Which biaxial strain in the (100) plane gives NiPtIr2Si4 (Pm) a mean nearest-neighbour distance of 2.358 Å, within 0.001 Å? This is found by calculation, with PET-OMAD-S in UPET. The available settings are -2.4, -1.6, -0.8 and 0 %, and no others.

First run at 0 %: the result is 2.381 Å. So far the result is too high. It is known that stretching a crystal usually moves its atoms apart. The search therefore moves to −0.8 %, which gives 2.373 Å.

A straight line through the two latest points meets the target at roughly −2.30 %. Next is −2.4 %, the nearest available, giving 2.358 Å. This lies close enough to the target of 2.358 Å, and the search stops after three runs.

Each run is listed below in the order it was done.

| strain (%) | mean nearest-neighbour distance (Å) |
|---|---|
| 0 | 2.381 |
| −0.8 | 2.373 |
| −2.4 | 2.358 |